Screening crystals that contain indium for a prescribed formation energy

The aim is to find, among 12 crystals that contain indium, a crystal whose formation energy equals -0.194 eV/atom to within 0.030 eV/atom. Candidates are evaluated successively by PBE+D3(BJ) calculations with the unnamed plane-wave code. Previously calculated values of the volume per atom are available for all candidates and are reported in the table that follows.

| candidate | structure | volume per atom (Å³) |
|---|---|---|
| In2Te3 | C2/m | 30.843 |
| AlIn7Te2Se3S3 | P3m1 | 28.711 |
| In2SeS | P3m1 | 27.926 |
| GaInSe2 | R3m | 26.709 |
| GaIn3TeSe3 | Cm | 29.562 |
| Al6In2Te2Se3S3 | P3m1 | 25.878 |
| Al3GaIn4Se6S2 | P3m1 | 25.870 |
| Ga2In2TeS3 | R3m | 25.703 |
| HfIn2CdO4 | P-3m1 | 17.684 |
| In2CdSiO4 | P-3m1 | 14.582 |
| In6TeSe3S2 | Cm | 29.406 |
| GaInSe2 | Pm | 26.805 |

For crystals that contain indium, prior data suggest that the volume per atom and the formation energy rise together: a larger volume per atom mostly coincides with a higher formation energy. This relation is used to guide the search.

For the first candidate, GaInSe2 (Pm), the calculation yields -0.506 eV/atom. With the result too low, In2Te3 is selected for its larger volume per atom (30.843 Å³). Its calculated value is -0.201 eV/atom. This identifies the crystal sought, and no further candidates need to be examined.